## A search among crystals of space group Cmme for a chosen formation energy

Calculations with r2SCAN in GPAW 26.7.0 were made, one candidate at a time, to find which of 10 crystals of space group Cmme reached a formation energy of -1.52 eV/atom, within 0.07 eV/atom. For all candidates, the mean atomic mass had already been established. It is listed below.

```
candidate  mean atomic mass (u)
Mg3AsP                       36
NbWSi4                       65
TiMo                         72
YSc2AlN4                     33
TiWSi4                       57
Hf4CN2                      108
ZrHfTi2N4                    53
AlW                         105
TaWSi4                       80
AgMo                        102
```

Among crystals of space group Cmme, earlier results had shown that a higher mean atomic mass was mostly accompanied by a higher formation energy. I used this to choose the next candidate. The first candidate was TaWSi4, whose formation energy came out as -0.34 eV/atom. The result was too high. A candidate with a lower mean atomic mass was therefore chosen, YSc2AlN4 at 33 u, and it gave -1.73 eV/atom. A straight line through the last two results gave about 40 u for the mean atomic mass at the target. The candidate left closest to this was Mg3AsP, at 36 u, and it gave -0.62 eV/atom. No candidate was found to meet the requirement. From the computed values and the search rule, the mean atomic mass of the wanted crystal was expected to lie between 33 u and 36 u. None of the candidates not yet calculated fell there. The best result remained -1.73 eV/atom, obtained for YSc2AlN4, after three runs in total.